Among 8 crystals that contain magnesium, the aim is to find one whose mean nearest-neighbour distance equals 2.6654 Å to within 0.0300 Å. Candidates are calculated one after another with PET-OMAD-S in UPET.

For all candidates, the mean atomic mass is already available, as listed below.

| candidate | mean atomic mass (u) |
|---|---|
| MgZnO2 (P4/mmm) | 30.4 |
| Mg4Te3Se (Cm) | 69.9 |
| Y3Mg3Ag2Au (Amm2) | 83.6 |
| MgHf2ZnO6 (R3) | 54.3 |
| MgZnCdTe3 (P3m1) | 97.5 |
| La3Mg3Ga2Tl (P-6) | 92.6 |
| MgAlAu2 (P6_3/mmc) | 111.3 |
| MgCd3Se2S2 (P3m1) | 72.9 |

The choice of candidates is guided by earlier results for crystals that contain magnesium, in which a higher mean atomic mass mostly coincides with a larger mean nearest-neighbour distance.

The first candidate is Y3Mg3Ag2Au, with a mean nearest-neighbour distance of 2.8653 Å. To bring the value down, the next candidate is Mg4Te3Se, with a lower mean atomic mass of 69.9 u. Its result is 2.6831 Å. This is the crystal that was looked for, and the search ends.